# Crystals that contain magnesium: identification of a crystal with a specified effective electron mass

Calculations with PBE in SIESTA were performed for one candidate at a time, to identify which of 9 crystals that contain magnesium has an effective electron mass of 0.241 mₑ within 0.009 mₑ.

The band gap of each candidate, taken from earlier calculations, is listed below.

\begin{tabular}{lr}
\hline
candidate & band gap (eV) \\
\hline
Mg4SiSnO8 (P2/m) & 3.135 \\
K2MgHfO4 (C2/m) & 3.744 \\
Mg6TeSeS4 (P3m1) & 1.295 \\
MgCdHg2Te4 (Pc) & 0.309 \\
RbMgInP2 (P-4m2) & 0.790 \\
Mg2Zn2Te3Se (Fmm2) & 1.525 \\
Mg5SeS4 (R3m) & 2.625 \\
MgZnAl4Se8 (F-43m) & 1.574 \\
MgZnSn2O6 (Cm) & 1.320 \\
\hline
\end{tabular}

Earlier results for crystals that contain magnesium show that those with a larger band gap mostly have a larger effective electron mass. This trend guided the choice of candidates. The calculation for Mg4SiSnO8, taken first, yields 0.335 mₑ. To lower the result, a candidate with a smaller band gap was selected: Mg5SeS4, with 2.625 eV. It gives 0.236 mₑ. The result matches the target of 0.241 mₑ within the tolerance, so this is the crystal sought.